Search over strain along [001] under uniaxial stress for a prescribed uniaxial stress in TaAl3 (I4/mmm)

Calculations with EAM in LAMMPS were used to find the strain along [001] under uniaxial stress that brings the uniaxial stress of TaAl3 (I4/mmm) to -0.775 GPa within 0.090 GPa. Within this data set, the setting takes the values -2, -1, +1 and +2 % only.

The search starts at -1 %, with a result of -0.429 GPa. The result is too high. The side of the next step is fixed by the fact that more stretching needs more tensile stress, and the run at -2 % gave -0.775 GPa. This value lies within the tolerance of the target, and the search stops here.